# Which of the crystals of space group I-4 meets a set band gap

The aim was to find which of 9 crystals of space group I-4 had a band gap of 4.071 eV, within 0.200 eV. The band gap was calculated for one candidate at a time with PBE in SIESTA. The table below gives the known mean atomic mass of every candidate.

```
candidate   mean atomic mass (u)
TaNbAl2O8                  37.98
Hf2ZnGeP4                  77.36
AlCdSbS4                   55.63
ZrHfTiNbO8                 44.87
MgSi2GeAs4                 56.60
Zr2HfSiO8                  43.08
LiGeBO4                    22.05
BaCoSnS4                   63.32
Al2Ga5InP8                 47.82
```

Earlier results for crystals of space group I-4 showed that those with a higher mean atomic mass mostly had a smaller band gap. This trend guided the choice of candidates.

First, Hf2ZnGeP4 was calculated. Its band gap came out as 0.000 eV. The result lay below the target. The next candidate, TaNbAl2O8, had a lower mean atomic mass (37.98 u) and gave 2.951 eV. Linear estimate of the mean atomic mass at the target: about 23.03 u. Nearest remaining candidate: LiGeBO4 (22.05 u). Result: 4.233 eV. It matched 4.071 eV within the tolerance, which identified it as the crystal looked for. The search took three runs.